The density of states near the Fermi level of crystals that contain nitrogen and how to select by it

The task is to pick from 13 crystals that contain nitrogen the one whose density of states near the Fermi level comes within 0.010 states/eV per atom of 0.485 states/eV per atom. Calculations with AM05 in VASP 6.6.1 are run for one candidate at a time. The table below lists, for each candidate, the volume per atom obtained in earlier calculations.

```
candidate  structure  volume per atom (Å³)
HfRu2N3        P-3m1                 9.899
VWN2            Imm2                 9.214
MnN        rock salt                 8.266
Ti2N        I4_1/amd                12.316
Zr4CN3          Cmmm                12.013
ZrHfN2         P-6m2                11.527
AlGaAsN         Pmm2                16.031
Hf3TiN4        Pm-3m                10.873
TiNb2CN2        Amm2                10.611
ZrWN2         P4/mmm                10.736
TaVCN            R3m                 9.800
W3MoN4         P-6m2                10.000
TiNbCN           R3m                10.281
```

For crystals that contain nitrogen, earlier results indicate that volume per atom and density of states near the Fermi level mostly run against each other. A larger volume per atom tends to mean a smaller value of density of states near the Fermi level, and we let this steer the search.

First we calculate Ti2N and obtain a density of states near the Fermi level of 0.414 states/eV per atom.

Since the result is too low, we choose ZrHfN2, whose volume per atom of 11.527 Å³ is smaller. The calculation gives 0.258 states/eV per atom.

With ZrHfN2 the value moved the wrong way, which shows that the volume per atom is not the only thing that matters. We carry on. Since the result is too low, we choose MnN, whose volume per atom of 8.266 Å³ is smaller. The calculation gives 0.609 states/eV per atom.

A linear estimate from the last two points places the target at a volume per atom of roughly 9.418 Å³. We therefore take VWN2 (9.214 Å³), the nearest of those left, and obtain 0.491 states/eV per atom.

The result meets the condition, so this is the crystal sought, found after four runs.